Sought: the pressure at which NbAlRu2 (Heusler) has an elastic constant C11 of 421.0 GPa, within 4.0 GPa. Calculations with PET-OMAD-S in UPET. Of all settings, only 0, 3, 6, 9 and 12 GPa can be used for runs.

Starting at 0 GPa, the result is 402.3 GPa.

3 GPa is tried next, as the first run, made at the outermost setting, came out too low and left settings on one side only. Result: 419.7 GPa.

The search is complete after two runs, as this result lies within tolerance.